To find the biaxial strain in the (001) plane at which Hf4P4C (I4/mmm) attains a density of 6.789 g/cm³, within 0.010 g/cm³, we performed a series of PBEsol calculations with Quantum ESPRESSO 7.5. Since runs are possible only at -3.6, -2.4, -1.2 and 0 %, the answer is restricted to these values.

An initial calculation at 0 % yields 6.729 g/cm³. It is known that stretching a crystal usually lowers its density. As the current result was too low, this pointed to -1.2 % as the next setting, and the run there gave 6.788 g/cm³. The result is thus within the tolerance, and the search concluded after two runs in total.